### Tuning of the lattice parameter a of AlFe3 (Fm-3m) by pressure

At which pressure does the lattice parameter a of AlFe3 (Fm-3m) come to 5.724 Å, within 0.008 Å? This is answered by PET-OMat-S calculations carried out in UPET. Only 0, 2.5, 5 and 10 GPa are supported as settings for new runs.

A first run is made at 2.5 GPa, giving 5.691 Å. It is known that pressure usually shortens the lattice parameters. With the current value too low, 0 GPa was therefore chosen next, and 5.728 Å was obtained.

Since the target is reached within the tolerance, the search is complete. Interpolation between the runs places exactly 5.724 Å at about 0.27 GPa.